## Which of the films that contain aluminium has the electron affinity we are after?

In this exercise, we search 13 films that contain aluminium for one with an electron affinity of 2.950 eV, to within 0.080 eV. Each candidate is calculated separately with PBE in Quantum ESPRESSO. The atomic positions and cell shapes were relaxed with PBEsol first. The following table shows the band gap for all candidates, known from earlier calculations.

```
candidate         crystal structure                    film  band gap (eV)
AlP(110)                zinc blende                  11.6 Å            1.2
GaAlP2(11-20)                     –   8 Å, P at the surface            1.3
AlB2N3(100)                   I-4m2                   8.1 Å            1.5
AlGaAsP(11-20)                    –  8 Å, As at the surface            1.1
Al2SbAs(11-20)                  R3m                  12.6 Å            0.7
GaAlSb2(11-20)                  R3m                  13.0 Å            0.6
Al2O3(0001)                    R-3c                  13.0 Å            4.9
AlGaInSb3(11-20)               P3m1                   8.9 Å            0.7
AlGaPN(11-20)                     –   8 Å, N at the surface            0.2
Al3Ga2AsP4(010)                  Cm                   7.8 Å            1.2
Ga3AlN4(010)                     Cm                   7.9 Å            2.0
Al3P2N(110)                       –  12 Å, N at the surface            0.6
YAlO3(11-20)                      –   8 Å, O at the surface            4.0
```

Earlier results for films that contain aluminium show that those with a larger band gap mostly have a smaller electron affinity. We use this to guide the choice.

The first candidate is AlP(110), and its electron affinity comes out as 4.481 eV. The value is too high, so we choose YAlO3(11-20), which has a larger band gap of 4.0 eV. The calculation gives 2.411 eV. Too low. Next is Ga3AlN4(010), whose band gap is smaller, at 2.0 eV. Its result is 3.769 eV. The search ends here without a hit. The rule that guided it, combined with what we computed, points to a band gap somewhere from 2.0 eV to 4.0 eV. There is no untried candidate in that interval, so we stop. For the record, the closest result was the one for YAlO3(11-20), at 2.411 eV.